### Finding the biaxial strain in the (110) plane that gives TiCo3 (Cu3Au type) a chosen in-plane stress

For TiCo3 (Cu3Au type), we search for the biaxial strain in the (110) plane that gives an in-plane stress of -3.8 GPa within 1.0 GPa. The calculations use PBEsol in GPAW. Only the settings -3, -1.5, +1.5 and +3 % are open to calculation.

Our first run uses +1.5 % and returns 5.6 GPa.
The value so far is too high. Since more stretching needs more tensile stress, the next run moves to -3 %, which gives -12.6 GPa.
The last two runs, joined by a straight line, point to about -0.8 %. At -1.5 %, the nearest available setting, the result is -4.4 GPa.
The result meets the target within the tolerance, and the search stops after three runs.